**The share of C replaced by Si at which C (diamond) reaches a target lattice parameter a**

We ask at which share of C replaced by Si the lattice parameter a of C (diamond) reaches 5.2013 Å, within 0.0900 Å. We answer this with MS2 calculations in GPAW. Calculations are available only at 0, 50, 87.5 and 100 %.

The initial setting is 0 %. It yields 3.5509 Å.

At the edge of the available range, the first setting gives a value below the target. The search is thus restricted to one side. Setting 50 % is tried next and yields 4.3639 Å.

The direction is correct and the distance is not yet sufficient. A run at 100 % returns 5.4367 Å.

Fitting a straight line to the last two points gives roughly 89 %. The nearest setting we can use is 87.5 %. It returns 5.1688 Å.

It matches 5.2013 Å within the tolerance. The search ends after four runs.